Screening crystals of space group R3m for a target band gap

Target: a band gap of 2.18 eV, within 0.30 eV, among 16 crystals of space group R3m. Candidates are calculated sequentially with GLLB-SC in GPAW. These calculations start from structures that had already been relaxed with PBEsol.

Below, the candidates are listed together with their mean atomic mass, which is known beforehand.

```
candidate  mean atomic mass (u)
HfTiPb2O6                  73.7
Cd2TeSe                   107.8
Tl3AsS3                   112.0
BaZnTeSe                  102.3
SnPbTeS                   121.4
HfSi2N4                    41.5
ZnCdSeS                    72.2
NaCNO                      16.3
AlInAs2                    72.9
Cd2SeS                     84.0
AlBP2                      24.9
CaZnTeSe                   78.0
Al2O3                      20.4
Hf4TeS7                    88.8
GeSnTeS                    87.8
AgCNO                      37.5
```

The choice of candidate is guided by earlier results for crystals of space group R3m: in these, the mean atomic mass and band gap mostly move in opposite directions, so a higher mean atomic mass points to a smaller band gap.

The calculation for SnPbTeS, the first candidate, yields a band gap of 0.40 eV. As the value falls short of the target, a crystal with a lower mean atomic mass is chosen next. This is BaZnTeSe, at 102.3 u, and the result is 2.05 eV. With this result inside the tolerance, the crystal sought has been found.